### Searching among films that contain oxygen for a crystal with a chosen work function

Among 17 films that contain oxygen, one with a work function of 5.317 eV within 0.200 eV is sought. The calculations use PBEsol in Quantum ESPRESSO 7.5, one candidate at a time. Earlier calculations already provide mean nearest-neighbour distance for all candidates, summarised in this table.

```json
[
  {"candidate": "HfVO4(100)", "crystal structure": "P-42_1m", "film": "4.7 Å", "mean nearest-neighbour distance (Å)": 1.8323},
  {"candidate": "Cr2SeO3(100)", "crystal structure": "–", "film": "9 Å, Se at the surface", "mean nearest-neighbour distance (Å)": 1.9200},
  {"candidate": "RuO2(110)", "crystal structure": "Pa-3", "film": "6.8 Å", "mean nearest-neighbour distance (Å)": 1.8884},
  {"candidate": "RuWO5(010)", "crystal structure": "Amm2", "film": "9.8 Å", "mean nearest-neighbour distance (Å)": 1.8665},
  {"candidate": "NbO(110)", "crystal structure": "Pm-3m", "film": "4.0 Å", "mean nearest-neighbour distance (Å)": 1.9898},
  {"candidate": "TiTaO4(110)", "crystal structure": "I4_1md", "film": "7.1 Å", "mean nearest-neighbour distance (Å)": 1.9011},
  {"candidate": "BaFe2S2O(100)", "crystal structure": "Pmmn", "film": "7.7 Å", "mean nearest-neighbour distance (Å)": 2.0734},
  {"candidate": "InCuO2(10-10)", "crystal structure": "R-3m", "film": "5.7 Å", "mean nearest-neighbour distance (Å)": 1.8584},
  {"candidate": "Ba2PdO3(001)", "crystal structure": "Immm", "film": "19.8 Å", "mean nearest-neighbour distance (Å)": 2.2448},
  {"candidate": "Ba2CuO3(001)", "crystal structure": "Immm", "film": "13.0 Å", "mean nearest-neighbour distance (Å)": 2.1813},
  {"candidate": "RhO2(100)", "crystal structure": "rutile", "film": "11.2 Å", "mean nearest-neighbour distance (Å)": 1.9382},
  {"candidate": "SrRuO3(100)", "crystal structure": "Pnma", "film": "5.5 Å", "mean nearest-neighbour distance (Å)": 2.0195},
  {"candidate": "Sr2CuO3(001)", "crystal structure": "Immm", "film": "12.5 Å", "mean nearest-neighbour distance (Å)": 2.1215},
  {"candidate": "VGeO4(100)", "crystal structure": "Cmmm", "film": "6.3 Å", "mean nearest-neighbour distance (Å)": 1.8088},
  {"candidate": "PtO(101)", "crystal structure": "P4_2/mmc", "film": "8.0 Å", "mean nearest-neighbour distance (Å)": 1.9992},
  {"candidate": "HfNbO4(100)", "crystal structure": "P-42_1m", "film": "7.2 Å", "mean nearest-neighbour distance (Å)": 1.9426},
  {"candidate": "VO2(001)", "crystal structure": "P4_2/mnm", "film": "7.0 Å", "mean nearest-neighbour distance (Å)": 1.8199}
]
```

Guiding the choice is a rule from earlier results for films that contain oxygen: as mean nearest-neighbour distance rises, work function mostly falls.

Starting with InCuO2(10-10), the calculation gives 5.573 eV.

Too high. Next is RuO2(110), whose mean nearest-neighbour distance of 1.8884 Å is larger, with a result of 4.902 eV.

Joining the last two results by a straight line gives a mean nearest-neighbour distance of about 1.8698 Å. RuWO5(010), with 1.8665 Å, is nearest among those left and yields 5.204 eV.

Being within the tolerance, this crystal concludes the search.